Locating a specified elastic constant C33 among crystals that contain nitrogen

Which of 12 crystals that contain nitrogen has an elastic constant C33 of 453.84 GPa within 20.00 GPa? Candidates are calculated one at a time with PET-OMat-S in UPET. For each candidate, volume per atom is already available from earlier calculations:

```
candidate	structure	volume per atom (Å³)
Ti2VCN2	I4/mmm	9.5
AlGa2As2N	I-4m2	19.1
VW2N3	P-6m2	9.8
WMoN2	P-3m1	10.1
MgZnIN	R3m	17.5
Y3Sc2InN6	P3m1	13.4
HfMoN2	P-6	11.6
ZrNbCN	P3m1	11.8
KCuMoN2	P-4m2	16.6
Al4PN3	P3m1	12.6
ZrHf2TiC2N2	P3m1	11.7
Al3B3PN5	P3m1	9.3
```

The choice of candidate follows a trend seen in earlier results for crystals that contain nitrogen. There, a larger volume per atom mostly comes with a lower elastic constant C33. First run: Al4PN3, giving 288.24 GPa. The result is below the target, so the next candidate has a smaller volume per atom: WMoN2, at 10.1 Å³. It gives 736.76 GPa. By a linear estimate from the last two results, the target lies at a volume per atom near 11.7 Å³. ZrHf2TiC2N2, at 11.7 Å³, is the closest remaining candidate and gives 445.97 GPa. This crystal satisfies the requirement, so no further candidates are checked. Total: three runs.